At which biaxial strain in the (100) plane does the in-plane stress of La2Ga5In5Co (I-4m2) reach 0.884 GPa, within 0.080 GPa? We answer this with PET-OMat-S calculations in UPET. Runs can be performed at -1, -0.5, +0.5 and +1 %, but not at any intermediate setting.

A first run at +0.5 % gives 0.441 GPa. Given that more stretching needs more tensile stress, we step from a result that is too low to +1 %. There we find 0.887 GPa. This matches the target of 0.884 GPa within the tolerance, so the search ends.